Calculations with SevenNet-0 in SevenNet are used to determine the biaxial strain in the (001) plane at which the volume per atom of BaSrTiNbO6 (P4mm) equals 13.591 Å³, within 0.040 Å³. Calculations are available only at the following settings: -2.4, -1.2, 0, +1.2 and +2.4 %.

The search starts at 0 %, with a result of 13.406 Å³. It is known that stretching a crystal usually gives it more volume. As the value was too low, the search moved to +1.2 %, and the result was 13.614 Å³. The deviation from the target is within the tolerance. The search therefore ends.